At which biaxial strain in the (0001) plane does the Fermi velocity of LiRh (WC type) reach 4.594 ×10⁵ m/s, within 0.030 ×10⁵ m/s? Calculations with PBEsol in VASP answer this. Calculations are available only at -3, -2, -1 and 0 %.

The search starts at −3 %, which gives 4.989 ×10⁵ m/s. At the first setting, which lies at one end of those available, the value is too high. It follows that the next candidate is −2 %. This run gives 4.793 ×10⁵ m/s. By a straight line through the last two points the target lies at about −1.0 %. The run at −1 %, nearest to it, gives 4.604 ×10⁵ m/s. This is within the tolerance, so the search ends after three runs.